This section looks for the strain along [110] under uniaxial stress that gives VO2 (rutile) a transverse strain of 0.245 %, within 0.040 %. All runs use MACE-MPA-0 in MACE. Calculations are available only at -1.5, -0.75, +0.75 and +1.5 %.

A first calculation at +0.75 % yields -0.164 %. A result that is too low calls for a change of setting. The change is chosen because a crystal that is stretched in one direction usually shrinks across it. -0.75 % is taken next. It yields 0.175 %. The change was in the right direction but too small. So the search moves on to -1.5 %. The value there is 0.352 %. -1.5 % and -0.75 % are neighbouring settings. The target of 0.245 % lies between their results. Neither result is within the tolerance. The closer one is -0.75 %, with 0.175 %. A straight line between the two results reaches the target at about -1.05 %.

All runs are collected in the following table. They appear in the order in which they were carried out.

| strain (%) | transverse strain (%) |
|---|---|
| 0.75 | -0.164 |
| -0.75 | 0.175 |
| -1.5 | 0.352 |